This report tracks a search: we vary the pressure for YAgSO (I-4m2) until its volume per atom reaches 16.92 Å³ within 0.05 Å³, calculating with PET-MAD-S 1.6 in UPET 0.3.1. We restrict the search to 0, 2, 4 and 6 GPa, since the setup allows runs at these settings only.

At 0 GPa, the first calculation yields 17.96 Å³. The current value is too high, and pressure lowers the volume per atom. The next run therefore uses 2 GPa and returns 17.57 Å³. Drawing a straight line through the last two results, we expect the target at about 5.3 GPa. The closest setting we can use is 6 GPa, which gives 16.92 Å³. This is within the tolerance, so the search ends.